Target minimum direct gap in crystals of space group R3m

The target is a minimum direct gap of 1.211 eV, within 0.090 eV. The candidates are 11 crystals of space group R3m. They are calculated one after the other with r2SCAN in GPAW 26.7.0. Before these calculations, the structures had been relaxed with PBE+D3(BJ).

The mean atomic mass is known for every candidate. It is given below:

| candidate | mean atomic mass (u) |
|---|---|
| LiAlNCl | 21 |
| Ga2PBr | 63 |
| Mg2PBr | 40 |
| MoSe2 | 85 |
| AuBiAsCl | 129 |
| In2PBr | 85 |
| MoS2 | 53 |
| Bi2Te2Se | 150 |
| BiSbTeSe2 | 123 |
| LiAsNF | 29 |
| Al2PBr | 41 |

Earlier work on crystals of space group R3m links mean atomic mass to minimum direct gap. A higher mean atomic mass mostly comes with a smaller minimum direct gap. The choice of candidates follows this.

1. The search begins with MoS2. The result is 1.869 eV.
2. Since the result is too high, the next choice is MoSe2, with a higher mean atomic mass of 85 u. The calculation gives 1.622 eV.
3. A straight line through the last two results puts the target at a mean atomic mass of about 138 u. Of the remaining candidates, AuBiAsCl comes nearest, at 129 u. It gives 1.213 eV.

Its result meets the target of 1.211 eV. This crystal is the answer.